**A target volume per atom among crystals of two elements**

Question: which of 10 crystals of two elements has a volume per atom of 25.72 Å³, within 0.80 Å³? We calculate the volume per atom with optPBE-vdW in VASP 6.6.1, one candidate at a time.

The mean atomic mass is known for all candidates. Here it is:

| candidate | structure | mean atomic mass (u) |
|---|---|---|
| PbSe | rock salt | 143.09 |
| TaF3 | ReO3 type | 59.49 |
| Cu2O | Pn-3m | 47.70 |
| HfO2 | rutile | 70.16 |
| MgO2 | Pa-3 | 18.77 |
| HgS | zinc blende | 116.33 |
| AlRu | CsCl type | 64.03 |
| PbTe | rock salt | 167.40 |
| In2Au | antifluorite | 142.20 |
| Al2O3 | R-3c | 20.39 |

Among crystals of two elements, a higher mean atomic mass has mostly gone with a larger volume per atom in earlier results, so the search uses that.

AlRu first. Its volume per atom is 13.64 Å³. Since that is too low, we pick a crystal with a higher mean atomic mass, namely In2Au at 142.20 u. It gives 25.67 Å³. That matches the target of 25.72 Å³, so this crystal is the one, found after two runs.